The task: find the strain along [11-20] under uniaxial stress that gives AlAs (wurtzite) a band gap of 2.024 eV, within 0.020 eV. We use HSE06@PBE in GPAW 26.7.0. PBEsol provides the relaxed crystal structures that these calculations start from. The available runs use -3.6, -2.4, -1.2 and 0 %, and nothing lies in between.

The first run, at 0 %, gives 2.364 eV. The search starts at the end of the available range, but the value there is too high. As a result, every remaining candidate lies on one side, and -2.4 % comes next. It yields 2.155 eV. A straight line through the last two runs reaches the target at about -3.9 %. The nearest available setting is -3.6 %, and it gives 2.029 eV. The search ends after three runs, at -3.6 %, where the value of 2.029 eV meets the target of 2.024 eV.